Which strain along [100] under uniaxial stress brings the band gap of CuBiSCl2 (Cmcm) to a set value?

Which strain along [100] under uniaxial stress gives CuBiSCl2 (Cmcm) a band gap of 0.39 eV, to within 0.01 eV? Runs with LDA in CP2K 2026.2 settle the question. Only the settings -2, -1, 0, +1 and +2 % are available for runs.

The search begins at 0 %, which gives 0.49 eV. Too high, and with only one point you cannot tell the direction. The next run, at -1 %, gives 0.55 eV. Drawing a straight line through the last two results puts the target near +1.7 %. The run at +2 %, the nearest setting, gives 0.39 eV. This lies within the tolerance, so the search stops.